# Tuning the band gap of SrLiGaP2 (I-4m2) by changing the strain along [110] under uniaxial stress

We searched for the strain along [110] under uniaxial stress at which SrLiGaP2 (I-4m2) had a band gap of 1.069 eV, allowing a deviation of 0.007 eV. All runs used r2SCAN+D3(BJ) in GPAW. Before these calculations, the crystal structures had been relaxed with PBEsol. We restricted ourselves to -2, -1, 0, +1 and +2 %, because no calculations could be carried out at any other setting.

Our first run was at 0 %. It gave 1.039 eV. The result was too low. With only one point we could not know which way to go, so a second run at +1 % followed. It gave 0.998 eV. A linear estimate from the last two runs put the target near −0.7 %. We used −1 %, the closest setting we could take, and obtained 1.071 eV. That met the target: at −1 % the value was 1.071 eV. We needed three runs in total to reach 1.069 eV.